The aim is to find which of 8 films that contain gallium has a band gap of 0.9 eV, within 0.1 eV, calculating one candidate at a time with PBEsol in the unnamed plane-wave code.

Listed here is mean nearest-neighbour distance for the candidates, as found in earlier calculations.

```
candidate          crystal structure    film  mean nearest-neighbour distance (Å)
GaCuSe2(110)                   I-42d  17.7 Å                                2.373
AlGa2BAs4(11-20)                P3m1   7.7 Å                                2.279
GaAlN2(100)                    P-4m2  14.1 Å                                1.887
Ga4Ni3(001)                     C2/m  13.7 Å                                2.376
ZnGa2Ni(10-10)                 P-3m1  13.3 Å                                2.365
AlGa8Ni6(10-11)                  R-3  11.1 Å                                2.373
Zn2GaNO2(100)                 Cmc2_1   4.8 Å                                1.897
AlGa2InSb4(11-20)                R3m   4.4 Å                                2.634
```

Guiding the choice is a rule from earlier results for films that contain gallium: as mean nearest-neighbour distance rises, band gap mostly falls.

The search begins with Ga4Ni3(001), which gives 0.0 eV.

Since the result is too low, AlGa2BAs4(11-20) is chosen next for its smaller mean nearest-neighbour distance of 2.279 Å, and it gives 1.1 eV.

Next, ZnGa2Ni(10-10) is chosen, since its mean nearest-neighbour distance of 2.365 Å lies nearest to the 2.297 Å given by a straight line through the last two results. It gives 0.0 eV.

With three runs completed, the search comes to an end without finding the wanted crystal. Both the results and the rule behind the search point to a mean nearest-neighbour distance between 2.279 Å and 2.365 Å. Among the candidates not yet computed, none has a value in that interval. The best result remains AlGa2BAs4(11-20)'s, with 1.1 eV.